Which pressure yields the wanted volume per atom for CuBiTe2 (R3m)

The volume per atom of CuBiTe2 (R3m) should come to 30.84 Å³, within 0.10 Å³. The pressure that achieves this is sought with PBE in GPAW 26.7.0. Runs are possible only at 0, 1, 2 and 3 GPa.

At 1 GPa, the first result is 32.60 Å³. Because pressure lowers the volume per atom, a value that is too high calls for a move toward 2 GPa. There the result is 31.76 Å³. From the last two runs, a linear estimate gives roughly 3.1 GPa. 3 GPa is the nearest setting on offer, and it yields 30.80 Å³. This lies within the tolerance. Done in three runs.